We searched for the thickness of a film with (110) faces that gave Mo (bcc) a density of states near the Fermi level of 1.04 states/eV per atom, within 0.01 states/eV per atom. The calculations used PW91 in SIESTA. The crystal structures had been relaxed with PBE before these calculations. The available settings were 4.5, 8.9, 13.4 and 17.9 Å. No others could be used.

The first run was at 13.4 Å. It gave 0.84 states/eV per atom.

The result fell short. We needed a second point, so we ran at 17.9 Å. The value was 0.79 states/eV per atom.

We had gone the wrong way. We turned back and ran at 8.9 Å. It gave 0.99 states/eV per atom.

We had moved the right way, though not enough. A run at 4.5 Å gave 1.04 states/eV per atom.

This was within the tolerance. The search stopped.